**A chosen change in volume per atom sought among strontium-doped crystals that contain oxygen**

A crystal with a change in volume per atom of 5.19 %, within 0.30 %, was sought among 10 strontium-doped crystals that contain oxygen. The change in volume per atom was calculated for one candidate after another with r2SCAN in the unnamed plane-wave code. The table below gives the distance to the site's neighbours for each candidate, as obtained in earlier calculations.

```
candidate	crystal structure	defect	mean distance to neighbours (Å)
Ba3MoO6	C2/m	Sr-doped, cell of 40 atoms	2.47
KPd2O3	R-3m	Sr-doped, cell of 48 atoms	2.57
LaYO3	R32	Sr-doped, cell of 30 atoms	2.54
PbTiO3	P4mm	Sr-doped, cell of 40 atoms	2.38
LaN3O6	R3m	Sr-doped, cell of 50 atoms	2.66
BaSb2O6	P-31m	Sr-doped, cell of 54 atoms	2.64
CaO2	C2/c	Sr-doped, cell of 54 atoms	2.51
CaHf2PbO6	Imm2	Sr-doped, cell of 40 atoms	2.56
MgVO2	C2/m	Sr-doped, cell of 32 atoms	2.32
BaCaTi2O6	Amm2	Sr-doped, cell of 40 atoms	2.79
```

For strontium-doped crystals that contain oxygen, a larger distance to the site's neighbours has been found in earlier results to go mostly with a smaller change in volume per atom. The choice was guided by this.

1. For Sr-doped BaCaTi2O6, the first candidate, the change in volume per atom came out as -2.14 %.
2. Too low a result was obtained, and the next candidate, Sr-doped Ba3MoO6, was picked for its smaller distance to the site's neighbours of 2.47 Å. Its result is -1.65 %.
3. To bring the result up, Sr-doped MgVO2 was taken next, as its distance to the site's neighbours of 2.32 Å is smaller. It gave 5.00 %.

This lies within the tolerance, and the search was stopped after three runs, with this crystal as the result.